Calculations with PBE, carried out in the unnamed code, are used to find the pressure at which MgCu2SnS4 (P-3m1) has a lattice parameter a of 3.93 Å, to within 0.01 Å. At settings other than 0, 2, 4 and 6 GPa, no runs could be done.

At 6 GPa, the first calculation yields 3.68 Å. The current result is too low, and pressure usually shortens the lattice parameters. This fixes the side on which the next setting is chosen. At 4 GPa the calculation gives 3.74 Å. The change was in the right direction but insufficient, so the setting is moved further to 2 GPa. This gives 3.82 Å. A linear estimate from the last two results places the target near −0.8 GPa. The run is made at 0 GPa, the closest available setting, and yields 3.92 Å. This result is close enough to the target of 3.93 Å, so the search stops here, after four runs in total.